Among 14 crystals that contain zirconium, one with a density of states near the Fermi level of 1.40 states/eV per atom is sought, within 0.04 states/eV per atom. The density of states near the Fermi level comes from SCAN runs in GPAW 26.7.0, one candidate after the other.

Earlier calculations give the volume per atom of each candidate:

| candidate | volume per atom (Å³) |
|---|---|
| ZrAlCu2 (Heusler) | 14.787 |
| LuZrHf2 (Pmm2) | 23.159 |
| ZrHf (R-3m) | 22.422 |
| ZrN (rock salt) | 11.966 |
| ZrInNi2 (Heusler) | 15.181 |
| ZrCu2Au (Heusler) | 15.020 |
| ZrP (P6_3/mmc) | 18.585 |
| ZrZn2 (cubic Laves) | 16.219 |
| ZrMoN2 (P-6m2) | 11.047 |
| ZrB2 (P6/mmm) | 10.205 |
| ZrCu2Hg (Heusler) | 15.730 |
| ZrC (rock salt) | 12.969 |
| CaZrIn3Sn3 (P4mm) | 24.181 |
| ZrCu2Ag (Heusler) | 15.271 |

In earlier results for crystals that contain zirconium, volume per atom and density of states near the Fermi level mostly rise together. A candidate with a larger volume per atom is therefore expected to have a higher density of states near the Fermi level. ZrZn2 comes first. Its density of states near the Fermi level is 1.23 states/eV per atom. Since the value is too low, ZrHf is tried next for its larger volume per atom of 22.422 Å³. It gives 1.41 states/eV per atom. This is the crystal that was looked for, so the search ends.